## Determination of the thickness of a hydrogen-capped film with (10-11) faces that gives C (R-3) a prescribed minimum direct gap

The minimum direct gap of C (R-3) depends on the thickness of a hydrogen-capped film with (10-11) faces. The setting at which it reaches 4.31 eV, within 0.01 eV, is located here by calculations with PBEsol in the unnamed code. The available settings are restricted to 4, 7.1, 10.3 and 13.4 Å, and no intermediate values can be computed.

The first run, at 13.4 Å, gives 4.12 eV. The search began at a setting at the edge of the range, where the value proved too low. This leaves settings on a single side, of which 7.1 Å comes next. Its result is 4.22 eV.

Although the change moved toward the target, it fell short, so the search proceeds further, to 4 Å. The result there is 4.31 eV. The result is thus close enough to the target, and the search is complete after three runs.

For reference, every run is collected below in the order of execution.

| thickness (Å) | minimum direct gap (eV) |
|---|---|
| 13.4 | 4.12 |
| 7.1 | 4.22 |
| 4 | 4.31 |